Which of 14 films with (100) faces has a surface energy of 0.685 J/m², within 0.060 J/m²? Candidates are calculated one at a time with HSE06 in the unnamed code. The table below gives the mean nearest-neighbour distance of each candidate. All values come from earlier calculations.

| candidate | crystal structure | film | mean nearest-neighbour distance (Å) |
|---|---|---|---|
| SrB2C2(100) | I4/mcm | 10.8 Å | 1.739 |
| Sr5TeSe4(100) | I4/m | 19.9 Å | 3.077 |
| ZnAlNO(100) | Pca2_1 | 11.0 Å | 1.828 |
| TeO2(100) | P4_12_12 | 9.7 Å | 1.851 |
| SrAlGaS4(100) | P4/nbm | 11.0 Å | 2.380 |
| BeAg2SnS4(100) | I-4 | 11.3 Å | 2.217 |
| ZnGeO3(100) | Pnma | 5.1 Å | 1.846 |
| Ag3PSe4(100) | Pmn2_1 | 7.8 Å | 2.357 |
| InAg2BS4(100) | I-4 | 11.1 Å | 2.128 |
| Al2CuAgTe4(100) | I-42m | 9.1 Å | 2.564 |
| GeSn4Te5(100) | I4 | 14.7 Å | 2.901 |
| Zn2GaNO2(100) | Cmc2_1 | 4.8 Å | 1.900 |
| Ag2GeTeS2(100) | Imm2 | 8.3 Å | 2.355 |
| Ca2SnO4(100) | Pbam | 8.6 Å | 2.118 |

Earlier results for films with (100) faces show that those with a larger mean nearest-neighbour distance mostly have a lower surface energy. This guides the choice among the candidates. Starting with SrAlGaS4(100), the result is 0.235 J/m². The value lies below the target. The next choice is Ca2SnO4(100), with a smaller mean nearest-neighbour distance of 2.118 Å. It gives 1.676 J/m². A linear estimate gives a mean nearest-neighbour distance of about 2.298 Å. Among the remaining candidates, Ag2GeTeS2(100) comes closest at 2.355 Å. It gives 0.236 J/m². A straight line through the last two results puts the target at a mean nearest-neighbour distance of about 2.281 Å. Of the remaining candidates, BeAg2SnS4(100) comes nearest, with 2.217 Å. It gives 0.702 J/m². The crystal therefore meets the target. No further candidates were examined.